Finding the biaxial strain in the (001) plane at which TiSiO4 (Cmmm) reaches a target density

For TiSiO4 (Cmmm), the aim is to find the biaxial strain in the (001) plane at which the density comes to 4.11 g/cm³, within 0.01 g/cm³, using PBEsol calculations in GPAW. Only the settings -2, -1, 0, +1 and +2 % were available for the runs.

A first run is made at 0 % and gives 4.22 g/cm³. It is known that stretching a crystal usually lowers its density. With the present value too high, the next run therefore uses +1 %, which yields 4.16 g/cm³. From a straight line through the last two points, about +1.8 % should reach the target. Running at the nearest setting, +2 %, gives 4.10 g/cm³. With this value inside the tolerance, the search is complete after three runs.